Which of 14 magnesium vacancies has a defect formation energy of 5.7 eV, to within 0.3 eV? We calculate the defect formation energy for one candidate at a time, using MACE-MPA-0 in MACE 0.3.16. Before we begin, it helps to look at the outward shift of the neighbours of each candidate, known from earlier calculations.

\begin{tabular}{lrrr}
\hline
candidate & crystal structure & defect & mean outward shift of neighbours (Å) \\
\hline
Mg & R-3m & Mg vacancy (site 1 of 2), cell of 26 atoms & -0.02 \\
YMgBiSb & P4/nmm & Mg vacancy, cell of 31 atoms & -0.09 \\
Mg2SiSnN4 & I-4 & Mg vacancy (site 2 of 2), cell of 31 atoms & 0.08 \\
Mg2PCl & P3m1 & Mg vacancy (4-fold site), cell of 35 atoms & 0.11 \\
Mg4TeSe3 & Cm & Mg vacancy (site 1 of 4), cell of 31 atoms & -0.13 \\
Mg5ZnO6 & C2/m & Mg vacancy (site 1 of 3), cell of 23 atoms & 0.11 \\
Mg2ZnCdS4 & R3m & Mg vacancy (site 2 of 2), cell of 31 atoms & -0.03 \\
MgSnN2 & P3m1 & Mg vacancy, −2\% biaxial strain in the (0001) plane, cell of 35 atoms & 0.01 \\
MgZn2Te3 & Pmm2 & Mg vacancy, cell of 23 atoms & -0.18 \\
MgSc2O4 & spinel & Mg vacancy, cell of 27 atoms & 0.15 \\
Mg2Sn3O8 & P6\_3mc & Mg vacancy (4-fold site), cell of 25 atoms & 0.15 \\
MgCdSiSnO6 & R3 & Mg vacancy, cell of 69 atoms & 0.14 \\
Mg2TiSiO6 & R3 & Mg vacancy (site 2 of 2), cell of 39 atoms & 0.08 \\
Mg3Zn5O8 & Pm & Mg vacancy (site 3 of 3), cell of 31 atoms & 0.23 \\
\hline
\end{tabular}

A helpful pattern from earlier results on magnesium vacancies is that a larger outward shift of the neighbours usually comes with a higher defect formation energy. We follow it when choosing.

We begin with the Mg vacancy in Mg2Sn3O8, which gives a defect formation energy of 8.1 eV. We are above the target, so we go to the Mg vacancy in Mg2SiSnN4, whose outward shift of the neighbours is smaller at 0.08 Å. This gives 5.9 eV. This lies within the tolerance, so we have found our crystal after two runs.